**Finding a crystal of the right Fermi velocity among crystals that contain aluminium**

We search 13 crystals that contain aluminium for a Fermi velocity of 7.1 ×10⁵ m/s, within 0.3 ×10⁵ m/s, calculating one candidate at a time with RPBE in GPAW 26.7.0.

Each candidate has already had its volume per atom calculated, and these earlier results are summarised below.

```
candidate     structure  volume per atom (Å³)
AlAs          rock salt                  19.1
Al3Co            P4/mmm                  14.5
LiAl              Fd-3m                  16.5
AlSb          rock salt                  24.4
AlFe3             Fm-3m                  12.3
Al2Rh            P4/mmm                  17.4
Cr2Al            I4/mmm                  12.9
HfAl3            I4/mmm                  17.7
Al2Au      antifluorite                  19.0
TiAlCoMo          F-43m                  14.9
Al2Ni              Immm                  13.8
Al2Pt      antifluorite                  17.9
AlSbP2            P-4m2                  26.0
```

Since earlier results for crystals that contain aluminium show that a larger volume per atom mostly comes with a higher Fermi velocity, we choose the next candidate with this in mind. The first candidate is Cr2Al, whose Fermi velocity comes out at 2.6 ×10⁵ m/s. That is too low, so the next candidate should have a larger volume per atom: AlAs, with 19.1 Å³, which gives 7.3 ×10⁵ m/s. We have therefore found the crystal in question and can stop here.